One candidate at a time, the minimum optical phonon frequency of 12 crystals of space group R3m is calculated with PBE in SIESTA 5.4.2 until one comes to 52 cm⁻¹, within 2 cm⁻¹. The table lists the mean nearest-neighbour distance of every candidate, taken from earlier calculations.

| candidate | mean nearest-neighbour distance (Å) |
|---|---|
| ZnCuO2 | 1.970 |
| Ga2AsP | 2.431 |
| GaAuSe2 | 2.522 |
| GeSnN2 | 1.987 |
| BaSrPI | 3.221 |
| CdNiSe2 | 2.469 |
| InBSb2 | 2.471 |
| BaTiO3 | 2.061 |
| BaSrIN | 2.928 |
| MgCdSe2 | 2.633 |
| BaSrAsI | 3.276 |
| Al2SbP | 2.481 |

For crystals of space group R3m, previous results link a larger mean nearest-neighbour distance to a lower minimum optical phonon frequency in most cases, which informs the next choice.

1. The search starts with GeSnN2, which gives 86 cm⁻¹.
2. Since the value is above the target, a candidate with a larger mean nearest-neighbour distance follows: Ga2AsP, at 2.431 Å. Result: 68 cm⁻¹.
3. The straight line through the last two results reaches the target at a mean nearest-neighbour distance of about 2.826 Å, and BaSrIN (2.928 Å) is closest among those left. It gives 56 cm⁻¹.
4. Joining the last two results by a straight line, the target corresponds to a mean nearest-neighbour distance near 3.094 Å. Next is BaSrPI, at 3.221 Å, giving 53 cm⁻¹.

This is the crystal that was looked for, after four runs.